Effective hole mass of crystals of four elements: search for a set value

Of 12 crystals of four elements, one with an effective hole mass of 0.427 mₑ, within 0.080 mₑ, is sought. Each candidate is calculated in turn with GLLB-SC in GPAW 26.7.0. Before these calculations, the structures had been relaxed with PBE. For each candidate, the band gap is already available from earlier calculations:

```
candidate    structure  band gap (eV)
Al2GaInP4           Cm            2.2
Li2GeTeO6           R3            3.4
Li2TaNbO6          R-3            5.2
Na5AuSO2        P4/mmm            4.6
BaSrMg4Bi4       P-3m1            1.3
Zn6Te2Se3S        P3m1            0.8
Zn8Te3Se3S2         Pm            1.1
Zn2Hg3PbS6        P3m1            1.1
CaZnCdS3          P3m1            2.9
ZrHf2SiO8           Cm            6.5
ZnBeCdS3          P3m1            3.2
Zn4TeSe2S         Aem2            2.0
```

Earlier results for crystals of four elements show that those with a larger band gap mostly have a larger effective hole mass. This guides the choice among the candidates. First candidate: BaSrMg4Bi4, with an effective hole mass of 0.160 mₑ. Since the last result is too low, the next candidate has a larger band gap: Zn4TeSe2S, at 2.0 eV, giving 0.279 mₑ. Estimate (straight line, last two results): band gap of 2.9 eV. Remaining candidate closest to it: CaZnCdS3, 2.9 eV. Result: 0.761 mₑ. The linear estimate for the band gap is about 2.3 eV, and of the remaining candidates Al2GaInP4 comes nearest, with 2.2 eV. It gives 0.394 mₑ. This crystal is the one sought, and the search ends.